Which thickness of a film with (010) faces brings the mean nearest-neighbour distance of CaCl2 (Pnnm) to 2.699 Å, give or take 0.002 Å? Runs with r2SCAN in VASP settle it. The available runs cover 6.5, 9.7, 13 and 16.2 Å and nothing in between.

The search opens at 16.2 Å, where the result is 2.716 Å.
An extreme setting was tried first, and the result was too high. The settings on the far side of it do not exist, so the search turns to 13 Å. This run gives 2.707 Å.
The result is closer, but not yet at the target, so we continue to 6.5 Å and get 2.671 Å.
Between 6.5 Å and 13 Å the value should pass the target, so 9.7 Å is the next choice. The result is 2.698 Å.
The value meets the target of 2.699 Å within the tolerance. The search is complete after four runs.